Runs with PBEsol in VASP 6.6.1 determine at which strain along [0001] under uniaxial stress the minimum direct gap of La2SeO2 (P-3m1) equals 2.490 eV, within 0.010 eV. Only the settings 0, +0.75, +1.5 and +2.25 % are available for runs.

At +1.5 %, the first calculation yields 2.361 eV. To find the direction after a result below the target, we run at +0.75 % and obtain 2.425 eV.

A straight line through the two latest results meets the target near -0.01 %, so the next run uses 0 % and returns 2.488 eV. That is within the tolerance, which ends the search after three runs.